**Search among crystals that contain fluorine for a target minimum direct gap**

A crystal with a minimum direct gap of 2.202 eV, to within 0.100 eV, is to be found among 10 crystals that contain fluorine. Each candidate is calculated in turn with LDA in ABINIT. The structures used here were obtained beforehand by relaxation with PBE+D3(BJ).

For all candidates, the mean atomic mass is known beforehand. The values are listed below.

```json
[
  {"candidate": "BeBrF (Ima2)", "mean atomic mass (u)": 36},
  {"candidate": "AsF5 (I4/m)", "mean atomic mass (u)": 28},
  {"candidate": "BiF5 (I4/m)", "mean atomic mass (u)": 51},
  {"candidate": "NaAsNF (R3m)", "mean atomic mass (u)": 33},
  {"candidate": "AgAsNF (R3m)", "mean atomic mass (u)": 54},
  {"candidate": "NbF5 (I4/m)", "mean atomic mass (u)": 31},
  {"candidate": "PF5 (I4/m)", "mean atomic mass (u)": 21},
  {"candidate": "AsH4F (Cmc2_1)", "mean atomic mass (u)": 16},
  {"candidate": "TaF5 (I4/m)", "mean atomic mass (u)": 46},
  {"candidate": "LiAsNF (R3m)", "mean atomic mass (u)": 29}
]
```

The choice was guided by earlier results for crystals that contain fluorine, in which the minimum direct gap is mostly smaller where the mean atomic mass is higher. For the first candidate, AsF5, a value of 3.751 eV is found. The last value lies above the target. Moving to a higher mean atomic mass, BeBrF (36 u) is calculated, and 5.083 eV is obtained. Against expectation, BeBrF gives a value further from the target. The mean atomic mass thus does not account for everything, and further candidates are calculated. A crystal with a higher mean atomic mass is required, as the last value is too high. AgAsNF, whose mean atomic mass is 54 u, yields 1.389 eV. A straight line through the last two results puts the target at a mean atomic mass of about 50 u. Of the remaining candidates, BiF5 comes closest (51 u), and it gives 2.131 eV. The target 2.202 eV is thereby met, so this crystal was taken as the one looked for.